# Search among crystals of space group Cmcm for a prescribed minimum direct gap

The minimum direct gap of 9 crystals of space group Cmcm is computed candidate by candidate at the PBE level in VASP until a value of 4.78 eV within 0.20 eV is obtained.

The following table lists the candidates together with their formation energy, taken from earlier calculations.

| candidate | formation energy (eV/atom) |
|---|---|
| BaZr2PbO6 | -2.9037 |
| Ca3VN3 | -1.0809 |
| MgHf2O5 | -3.3522 |
| AsPO4 | -1.6161 |
| SrScCuS3 | -1.6145 |
| Nb3N5 | -0.9044 |
| LaY2NbO7 | -3.3836 |
| MgMn2Se3 | -0.7082 |
| AlF3 | -3.5398 |

Candidates are selected on the basis that, for crystals of space group Cmcm, earlier results mostly link a higher formation energy with a smaller minimum direct gap.

Calculation of the first candidate, Ca3VN3, gives 0.99 eV. A lower formation energy is sought next because the value is too low, and BaZr2PbO6, with a formation energy of -2.9037 eV/atom, gives 3.21 eV. The result lies below the target, and the next candidate is therefore AlF3, whose formation energy is lower at -3.5398 eV/atom. A value of 7.48 eV is obtained. Linear estimation based on the last two results indicates a formation energy of roughly -3.1376 eV/atom. The candidate nearest to this, MgHf2O5 at -3.3522 eV/atom, results in 4.89 eV. With this value, the target of 4.78 eV is reached, and this crystal was taken as the answer after four runs.